The task is to find, among 11 crystals of three elements, one with a density of 5.404 g/cm³, give or take 0.200 g/cm³. Each candidate is calculated in turn with WC in SIESTA 5.4.2. The mean atomic mass of each candidate is known in advance, as the table shows:

```
candidate          mean atomic mass (u)
CaCdO2 (P4/mmm)                    46.1
LiLaO2 (P6_3/mmc)                  44.5
WMoO6 (P2_1)                       47.0
ZrHf3O8 (I-42m)                    62.9
LuBSe3 (R-3c)                      84.5
CsClO3 (R3m)                       43.3
In3Ni2Pd (Cmmm)                    94.7
Cd4TeS3 (Pmm2)                     84.2
Cd4SeS3 (P-43m)                    78.1
Ga4N3F3 (Cm)                       37.8
Na6PbO5 (I4mm)                     35.4
```

Among crystals of three elements, a higher mean atomic mass usually goes with a higher density. The search uses this as a guide.

1. The first candidate is WMoO6. Its density comes out at 5.728 g/cm³.
2. This is above the target. A candidate with a lower mean atomic mass should help, and CsClO3 has one, at 43.3 u. Its result is 3.832 g/cm³.
3. Following a straight line through the last two points leads to a mean atomic mass of about 46.4 u. Among the remaining crystals, CaCdO2 is closest, at 46.1 u. It yields 5.345 g/cm³.

It lies within the tolerance, so this is the crystal that was sought. The search took three runs.